**The minimum direct gap of BaSrH4 (P4/mmm) as a function of thickness of a film with (101) faces: locating the target**

For BaSrH4 (P4/mmm), we are looking for the thickness of a film with (101) faces that gives a minimum direct gap of 1.74 eV within 0.06 eV. Each run is a PBE calculation in FLEUR MaX-R8.1. Runs are only possible at 3.5, 7.1, 10.6 and 14.1 Å.

Starting from 14.1 Å, we get 1.57 eV.

A value that is too low from the very end of the range narrows things down to one side. Our next run therefore used 10.6 Å, and it returned 1.73 eV. This meets the target of 1.74 eV within the tolerance, and the search is finished.